**Looking among crystals of space group C2/c for one with the wanted effective hole mass**

Among 11 crystals of space group C2/c, I looked for one with an effective hole mass of 1.135 mₑ to within 0.080 mₑ. The calculations were done with PBEsol in the unnamed code, one candidate at a time. The table below lists the minimum direct gap for each candidate, taken from earlier calculations.

| candidate | minimum direct gap (eV) |
|---|---|
| Sr3Si2As4 | 0.78 |
| VAg3O4 | 1.11 |
| Sr3Si2Sb4 | 0.41 |
| Sr3Si2P4 | 0.97 |
| Ta2O5 | 3.35 |
| KSbS2 | 1.47 |
| CaZnSi2O6 | 4.24 |
| Ca2In2O5 | 1.07 |
| ThTi2O6 | 3.37 |
| KAgSiO3 | 1.64 |
| AlInS2 | 0.82 |

What helps here is that, for crystals of space group C2/c, earlier results show a larger minimum direct gap mostly going with a larger effective hole mass. I picked candidates on that basis.

I started with Ta2O5, which gave 3.875 mₑ. The value is too high, so the next choice was Sr3Si2As4, whose minimum direct gap is smaller at 0.78 eV. It came out at 0.344 mₑ. A straight line through the last two results puts the target at a minimum direct gap of about 1.36 eV. Of the candidates left, KSbS2 comes nearest, at 1.47 eV, and it gave 0.808 mₑ. A linear estimate from the last two results points to a minimum direct gap of about 1.96 eV. I took KAgSiO3, the nearest of those left with 1.64 eV, and got 1.159 mₑ. That matches the target of 1.135 mₑ within the tolerance, so this is the crystal I was looking for. It took four runs to find it.